**On the biaxial strain in the (110) plane required for a chosen minimum direct gap in ZrSnSe4 (I-4)**

The aim is to find the biaxial strain in the (110) plane at which ZrSnSe4 (I-4) has a minimum direct gap of 0.806 eV, to within 0.020 eV. Each run uses PBEsol in ABINIT 10.8.3. Results can be obtained at 0, +1.5, +3 and +4.5 %, but not at intermediate settings.

At 0 %, the starting point, the result is 1.062 eV.

A value too high at the extreme setting leaves settings on one side only. Of these, +3 % comes next. Its result is 0.809 eV.

This meets the tolerance. The search is complete.